Which of 11 crystals of space group P4mm has a formation energy of -2.42 eV/atom, within 0.08 eV/atom? To find out, the formation energy is calculated for one candidate at a time with r2SCAN in VASP 6.6.1.

The table below lists, for each candidate, the mean nearest-neighbour distance obtained in earlier calculations.

```
candidate     mean nearest-neighbour distance (Å)
Cu3Te2                                       2.62
CeCu2BiSe2O2                                 2.41
Hf3SiCN3                                     2.15
NaTiO3                                       1.96
BaSrZrHfO6                                   2.24
ZrSnPb2O6                                    2.14
ZnSn2Pb3S6                                   2.64
NiPdSi2                                      2.35
BaCu2AsP                                     2.50
Ba2TiSnS6                                    2.52
BaHfSb2S2                                    2.79
```

For crystals of space group P4mm, earlier results suggest that the mean nearest-neighbour distance and the formation energy tend to rise together: a larger mean nearest-neighbour distance mostly comes with a higher formation energy. This guides the choice of candidates.

Our first calculation is for NiPdSi2, and it returns a formation energy of -0.39 eV/atom. That result is too high, so a crystal with a smaller mean nearest-neighbour distance comes next: ZrSnPb2O6, whose mean nearest-neighbour distance is 2.14 Å. It gives -2.19 eV/atom. Since the value lies above the target, we turn to a crystal with a smaller mean nearest-neighbour distance, namely NaTiO3 with 1.96 Å, and obtain -2.39 eV/atom. This is within the tolerance around the target of -2.42 eV/atom, so the crystal sought has been found.